At which biaxial strain in the (0001) plane does the isotopically pure lattice thermal conductivity at 300 K of GaN (wurtzite) come to 318.2 W/(m K), within 4.0 W/(m K)? The question is addressed by calculations with PBEsol, carried out in Quantum ESPRESSO 7.5. Because the runs were restricted to -0.75, 0, +0.75 and +1.5 %, intermediate settings are not considered here.

At 0 %, the initial calculation yields 308.9 W/(m K). The value is too low. Since one run alone does not indicate the direction, a second calculation follows at +0.75 %, yielding 284.6 W/(m K). Reversing direction after the wrong step, the next run is made at -0.75 % and yields 331.2 W/(m K). The target 318.2 W/(m K) falls between the results for -0.75 % and 0 %, which are adjacent settings. Both miss the tolerance. Closest: 0 %, at 308.9 W/(m K). A straight line between the two results crosses the target near -0.31 %.